A search by maximum zone-centre phonon frequency without LO shift among crystals of three elements

Calculations with PET-OMat-S in UPET, one candidate at a time, should find which of 11 crystals of three elements has a maximum zone-centre phonon frequency without LO shift of 183.89 cm⁻¹ within 20.00 cm⁻¹.

Each candidate comes with a known mean atomic mass, as listed below:

```
candidate          mean atomic mass (u)
VPt2Si (P2_1/m)                     117
YScN2 (P4/mmm)                       40
Mg2InTl (F-43m)                      92
InCu2Ag (P-6m2)                      87
TaAl3Ni2 (P4/mmm)                    63
Ba5SeS4 (C2/m)                       89
Si5Ge5Sn2 (P3m1)                     62
NbV3O8 (Cmmm)                        31
AlRu2W (Heusler)                    103
CoSnF6 (Fm-3m)                       36
Si6PbC (P1)                          48
```

Earlier results for crystals of three elements guide the search. In these crystals, the maximum zone-centre phonon frequency without LO shift is mostly lower when the mean atomic mass is higher.

A first calculation for YScN2 yields 506.73 cm⁻¹. Since the value is too high, we choose Mg2InTl, with a higher mean atomic mass of 92 u. The calculation gives 162.90 cm⁻¹. A linear estimate gives a mean atomic mass of about 89 u. Ba5SeS4 comes nearest among the remaining candidates, with 89 u, and its result is 206.90 cm⁻¹. The results collected so far and the rule behind the search point to a mean atomic mass between 89 u and 92 u. The untried candidates do not reach into this window, so the search closes without a find. Of the crystals computed, Mg2InTl comes closest, with 162.90 cm⁻¹.